Using WC in SIESTA, candidates from 14 crystals that contain tin are calculated one after another to find an effective electron mass of 0.340 mₑ, within 0.010 mₑ. Relaxation of the crystal structures had been done beforehand with r2SCAN. The table below lists the minimum direct gap for each candidate, taken from earlier calculations.

| candidate | structure | minimum direct gap (eV) |
|---|---|---|
| KYSn2O6 | P4/mmm | 2.070 |
| SiGeSnO6 | P1 | 3.085 |
| BaSn2PbO6 | P4/mmm | 1.457 |
| SnO2 | P6_222 | 1.833 |
| La2Sn2O7 | Fd-3m | 2.771 |
| HfSn3O8 | C222 | 2.349 |
| BaAg2SnS4 | I222 | 0.982 |
| WSnO5 | Cm | 2.034 |
| Li8GeSnO8 | Amm2 | 3.282 |
| HfSiSn2O8 | Cmmm | 2.030 |
| CaSn2PbO6 | I-42m | 1.933 |
| Si4GeSnN8 | Pm | 2.994 |
| Ca3HfSnO7 | I4mm | 3.384 |
| Ge3Sn9O16 | C222 | 1.418 |

Among crystals that contain tin, a larger minimum direct gap has mostly gone with a larger effective electron mass in earlier results. The choice of candidates follows this trend.

A first calculation, for Ge3Sn9O16, yields an effective electron mass of 0.260 mₑ.

The value lies below the target, so the search turns to a larger minimum direct gap and takes BaSn2PbO6, at 1.457 eV. This gives 0.198 mₑ.

Contrary to expectation, the value for BaSn2PbO6 is further from the target, showing that the minimum direct gap is not the only factor. The search continues from here. Since the result is below the target, the next candidate has a larger minimum direct gap. The choice is SnO2 (1.833 eV), which gives 0.337 mₑ.

Here the search stops, since this crystal meets the target within the tolerance.